We calculate the minimum direct gap of 14 crystals of space group Pmn2_1 one by one with PBE0@PBE in GPAW until one reaches 2.280 eV within 0.200 eV. A relaxation with PBE provides the crystal structures for these calculations. Each candidate comes with a known mean atomic mass, listed below.

| candidate | mean atomic mass (u) |
|---|---|
| GaAlN2 | 31.2 |
| LiAgCl2 | 46.4 |
| TaNbO5 | 50.6 |
| In2SeS | 85.2 |
| AlHO2 | 15.0 |
| HfWO5 | 63.2 |
| GaInN2 | 53.1 |
| Si3Sn | 50.7 |
| SrCaH4 | 22.0 |
| LiAgF2 | 38.2 |
| Si3Ge | 39.2 |
| RuGeS | 68.6 |
| GaHO2 | 25.7 |
| ZnGeO2 | 42.5 |

For crystals of space group Pmn2_1, earlier results show that the minimum direct gap mostly falls as the mean atomic mass rises, with a higher mean atomic mass giving a smaller minimum direct gap. This steers the search.

1. First we calculate LiAgCl2 and obtain 4.680 eV.
2. The result is too high, so we move to a crystal with a higher mean atomic mass: RuGeS, with 68.6 u. It gives 2.227 eV.

This crystal meets the criterion, and the search closes.